**A worked example: setting the pressure of Y (bcc) through the volume per atom**

The task is to find the volume per atom at which Y (bcc) has a pressure of 158.6 GPa, allowing a deviation of 8.0 GPa. To do so, we perform calculations with LDA in VASP. It should be kept in mind that runs are possible at 12.073, 26.39, 26.916, 29.907, 31.189, 32.388 and 33.588 Å³ and at no other settings.

A first calculation is made at 32.388 Å³. The result is -3.0 GPa.

The current value is too low. From physics we expect the following: a smaller volume means a higher pressure. Following this, we continue with 31.189 Å³ and obtain -1.7 GPa.

We moved the right way, but not far enough. The next run is therefore at 29.907 Å³, further on, and gives 4.7 GPa.

Since the last step brought us closer without reaching the target, we continue in the same direction to 26.39 Å³. The result is 6.4 GPa.

The last step went in the right direction but not far enough, so we go further, to 12.073 Å³. This gives 162.2 GPa.

This is within the tolerance of the target, so the search ends here after five runs.

Interpolation between the runs places the exact value of 158.6 GPa at about 12.404 Å³.